One candidate at a time, the mean nearest-neighbour distance is calculated with PBEsol in VASP 6.6.1 until one of 15 crystals that contain silicon gives 2.5212 Å within 0.0300 Å. Each candidate's mean atomic mass is already available:

```
candidate            mean atomic mass (u)
ZrVRuSi2 (I-4m2)                    59.88
HfNiSi2Ge2 (C2)                     73.10
Ir3RuSi8 (Cmmm)                     75.20
SiGeSn (Imm2)                       73.14
CoPd5Si2Ge (Pm)                     79.98
CdSi2GeO7 (C2)                      32.11
SrTiRu6Si4 (P6/mmm)                 71.19
HfSiSn2O8 (P2/m)                    47.67
Si5Sn (P-6m2)                       43.19
ZrSi3O8 (P-4m2)                     25.29
SiC (C2/m)                          20.05
CuSi2N3 (Cmc2_1)                    26.96
Si6Ge3Sn3N16 (P1)                   34.52
V2SiGe (Pmmm)                       50.65
TiCo2RuSi8 (P4/mmm)                 40.96
```

The choice of candidate relies on earlier results for crystals that contain silicon, in which a higher mean atomic mass mostly came with a larger mean nearest-neighbour distance.

First candidate: V2SiGe, with a mean nearest-neighbour distance of 2.4857 Å. A higher mean atomic mass should raise the result. Candidate ZrVRuSi2 (59.88 u) gives 2.4646 Å. The result for ZrVRuSi2 moved away from the target, against the rule of thumb. The mean atomic mass is not all that counts. Being below the target, this result points to a crystal with a higher mean atomic mass. HfNiSi2Ge2, whose mean atomic mass is 73.10 u, gives 2.6333 Å. A linear estimate through the last two points gives a mean atomic mass of about 64.32 u. Candidate SrTiRu6Si4 (71.19 u) is nearest and gives 2.5094 Å. This crystal is the one sought. Search complete.